### Finding the biaxial strain in the (001) plane that gives Ge4TeSeS2 (Pm) a chosen volume per atom

The goal is to find the biaxial strain in the (001) plane that gives Ge4TeSeS2 (Pm) a volume per atom of 23.346 Å³, within 0.050 Å³. Calculations with rev-vdW-DF2 in VASP 6.6.1 are used for this. Results can be computed for -1, 0, +1 and +2 %, but not for any other setting.

The first calculation is at 0 %. The result is 23.659 Å³.

So far the result is too high. Since stretching a crystal usually gives it more volume, the next setting should be -1 %. The run with -1 % gives 23.311 Å³.

This result is within the tolerance of the target. The search ends here.

An interpolation between the runs gives about -0.90 % for exactly 23.346 Å³.